At which strain along [11-20] under uniaxial stress does the volume per atom of Al2AsP (R3m) reach 22.31 Å³, within 0.02 Å³? This section answers the question with PBE calculations in VASP. Keep in mind that the settings are fixed in advance. Only -1.5, -0.75, 0, +0.75 and +1.5 % can be used.

At −1.5 %, the first run gives a value of 21.98 Å³. At this point the value is too low. It is known that stretching a crystal usually gives it more volume, so the search moves to −0.75 %. The result there is 22.07 Å³.

A linear estimate from the last two runs puts the target near +1.25 %. The nearest setting we can use is +1.5 %. It gives 22.32 Å³. This is within the tolerance, so the search ends after three runs.